Here, PBE calculations in FLEUR locate the pressure that gives Mn2SeO (R-3m) a net spin moment per atom of 1.868 μB to within 0.010 μB. Before these calculations, a relaxation with PBEsol fixed the crystal structures. Only the settings 0, 5, 10 and 15 GPa are available for this search.

The search begins at 0 GPa, which yields 2.025 μB.

The first result, from a setting at the end of the range, lies above the target. The remaining settings all lie on one side, and the search picks 10 GPa from them. This run returns 1.906 μB.

The last two runs, joined by a straight line, point to about 13.2 GPa. The search takes 15 GPa, the nearest available, and obtains 1.845 μB.

Between the neighbouring settings 10 GPa and 15 GPa the result passes 1.868 μB, yet neither setting reaches the tolerance. The search reports 15 GPa as the closest, with 1.845 μB, and estimates from a straight line that the target lies at about 13.1 GPa.